For GePbSeS (Pmc2_1), the biaxial strain in the (010) plane is sought at which the density equals 6.95 g/cm³ to within 0.01 g/cm³. The runs use PBEsol in VASP. Calculations can be done at -1.5, -1, -0.5 and 0 % and at no other setting.

The search begins at 0 %, with a result of 6.91 g/cm³. It is known that stretching a crystal usually lowers its density. With the current value too low, the search continues at -0.5 %, which yields 6.94 g/cm³. This is within the tolerance, and the search ends.